Task: among 12 crystals with the half-Heusler structure, find one with an elastic constant C12 of 46.1 GPa, within 3.0 GPa. Method: LDA. Program: GPAW. One candidate per run.

For each candidate, earlier calculations provide the formation energy. These values are listed below.

<table>
<tr><th>candidate</th><th>formation energy (eV/atom)</th></tr>
<tr><td>HfRhAs</td><td>-0.985</td></tr>
<tr><td>MgZnSn</td><td>-0.141</td></tr>
<tr><td>LiPbBi</td><td>-0.125</td></tr>
<tr><td>TiCoAs</td><td>-0.966</td></tr>
<tr><td>ZrAlAu</td><td>-0.655</td></tr>
<tr><td>LuPdSb</td><td>-1.106</td></tr>
<tr><td>ScRhSe</td><td>-1.111</td></tr>
<tr><td>TiCoBi</td><td>-0.436</td></tr>
<tr><td>HfPdPb</td><td>-0.536</td></tr>
<tr><td>HfAlAu</td><td>-0.594</td></tr>
<tr><td>TiAlAu</td><td>-0.511</td></tr>
<tr><td>LuZnSn</td><td>-0.369</td></tr>
</table>

Earlier data on crystals with the half-Heusler structure: formation energy and elastic constant C12 mostly move in opposite directions. So a higher formation energy points to a lower elastic constant C12. This guides the selection. Start with HfRhAs. The run gives 147.0 GPa. Too high. So the next candidate has a higher formation energy. This is LiPbBi, at -0.125 eV/atom. Result: 34.0 GPa. A linear estimate places the target near a formation energy of -0.217 eV/atom. The next candidate is MgZnSn (-0.141 eV/atom), the closest of those remaining, with a result of 45.2 GPa. This crystal is the one sought. The search ends.